### A target mean nearest-neighbour distance among crystals that contain phosphorus

Among 8 crystals that contain phosphorus, which reaches a mean nearest-neighbour distance of 2.6000 Å to within 0.0070 Å? Calculations with VASP at the PBE level, one crystal at a time, decide it. Known values of the mean atomic mass for the candidates:

| candidate | mean atomic mass (u) |
|---|---|
| Al3GaSb2P2 (P-4m2) | 57.0 |
| ScAlP2 (P3m1) | 33.5 |
| Al2AsP (P4/mmm) | 40.0 |
| Ga5In3SbAsP6 (Cm) | 67.2 |
| In2AsP (P2_13) | 83.9 |
| Y4P2S3 (P-6m2) | 57.1 |
| Al4In3As6P (Cm) | 66.6 |
| AlGaInB3P3N3 (P3) | 31.6 |

Following earlier results for crystals that contain phosphorus, in which a higher mean atomic mass mostly came with a larger mean nearest-neighbour distance, the choice is made accordingly.

First up is Al4In3As6P: 2.4944 Å.

Too low. Next is Ga5In3SbAsP6, with the higher mean atomic mass of 67.2 u, giving 2.4572 Å.

The result for Ga5In3SbAsP6 moved away from the target, against the rule of thumb, so the mean atomic mass is not all that counts. The search continues. Since the value is too low, we pick In2AsP with its higher mean atomic mass (83.9 u) and obtain 2.5971 Å.

That matches 2.6000 Å within tolerance, and this crystal is the one looked for, found after three runs.